Using PET-OMAD-S in UPET, the bulk modulus of 13 crystals that contain barium is calculated one at a time until one comes to 77.26 GPa, within 4.00 GPa.

Here is the volume per atom of each candidate, as known from earlier calculations:

| candidate | volume per atom (Å³) |
|---|---|
| BaMo2PbO8 (I-4) | 15.579 |
| Ba2GaSbO6 (P4/mmm) | 13.261 |
| BaMg2As2 (P-3m1) | 26.501 |
| BaFe2P2 (I4/mmm) | 17.258 |
| Ba3Sc2S6 (I4/mmm) | 26.784 |
| Ba2Ge5Sn (Amm2) | 25.734 |
| BaSrBrN (P2/m) | 26.370 |
| BaWO4 (I4_1/a) | 16.538 |
| BaICl (P4/nmm) | 34.257 |
| BaIn2 (P4/nmm) | 33.170 |
| BaCd (CsCl type) | 35.787 |
| Ba2HfO4 (I4/mmm) | 16.402 |
| RbBa2PCl2 (P-6m2) | 34.490 |

Earlier results for crystals that contain barium show that those with a larger volume per atom mostly have a lower bulk modulus, so I used that to guide the choice.

Starting with RbBa2PCl2, the result was 25.71 GPa. Since the result is below the target, I moved to a smaller volume per atom and took Ba2Ge5Sn (25.734 Å³), which gave 36.41 GPa. Too low, so the search moved to a smaller volume per atom. The next candidate, Ba2HfO4 with 16.402 Å³, gave 113.74 GPa. The value is too high, so the next choice was BaFe2P2, whose volume per atom is larger at 17.258 Å³. It came out at 78.25 GPa. That matches the target of 77.26 GPa within the tolerance, so this is the crystal I was looking for. It took four runs to find it.